For 14 crystals that contain indium, the band gap is computed one by one with LAK using VASP 6.6.1, until a value of 0.539 eV within 0.100 eV is found. Prior to these calculations, all structures were relaxed using PBE.

The candidates are listed below together with their known mean atomic mass.

| candidate | mean atomic mass (u) |
|---|---|
| InBAsP (I2_12_12_1) | 57.88 |
| Y2InN3 (Immm) | 55.78 |
| Y2Sc4AlInN8 (P-1) | 38.22 |
| RbKIn2B2P4H2O18 (P1) | 26.32 |
| InPb2BiO6 (Fm-3m) | 83.42 |
| In4SbN3 (P3m1) | 77.88 |
| In2Au3SnBi3 (P3m1) | 174.02 |
| In4Sb3As (P-43m) | 112.44 |
| InN (NiAs type) | 64.41 |
| In2O (Pn-3m) | 81.88 |
| Al5In2As5P2 (R3m) | 57.22 |
| Al2In2Sb2AsP (Pmm2) | 79.13 |
| GaIn3Sb2As2 (P-4m2) | 100.94 |
| Al2InBN4 (Pm) | 29.45 |

Among crystals that contain indium, those with a higher mean atomic mass have mostly been found to have a smaller band gap. The choice is guided accordingly.

The search is begun with In4Sb3As, for which 0.000 eV is obtained. The value falls short of the target. Next, GaIn3Sb2As2 is chosen for its lower mean atomic mass (100.94 u), and 0.000 eV is obtained. Too low a value calls for a lower mean atomic mass, and InPb2BiO6, with 83.42 u, is calculated next, yielding 0.278 eV. A straight line through the last two results puts the target at a mean atomic mass of about 66.97 u. Of the candidates left, InN comes nearest, at 64.41 u. It gives 0.000 eV. The result for InN moved away from the target, contrary to the rule of thumb, so the mean atomic mass is evidently not the only factor. The search is continued. As the value lies below the target, Al5In2As5P2 is selected, having a lower mean atomic mass of 57.22 u. It gives 1.453 eV. Since the result is too high, a higher mean atomic mass is required. The candidate InBAsP (57.88 u) gives 0.592 eV. The search is ended here, since this crystal is the one sought. It was found after six runs.